## Tuning the ionisation energy of BeTe (zinc blende) by thickness of a film with (110) faces

We looked for the thickness of a film with (110) faces at which the ionisation energy of BeTe (zinc blende) comes to 5.545 eV, allowing a tolerance of 0.009 eV. Each run used HSE06@PBE in GPAW. Structures were relaxed with PBEsol first, and the properties were then calculated on those fixed structures with a different method. Calculations are available only at the following settings: 5.9, 9.9, 13.9 and 17.8 Å.

The first run, at 5.9 Å, gives 5.794 eV. The first run sat at one end of the available settings and its value came out too high. That leaves only the settings on one side, so the next run uses 9.9 Å, which gives 5.625 eV.

Still short of the target, though in the right direction. A run further along, at 13.9 Å, yields 5.570 eV. The last step went the right way but not far enough, so the next run is at 17.8 Å, further on. It gives 5.548 eV. That is close enough to the target of 5.545 eV, and the search ends.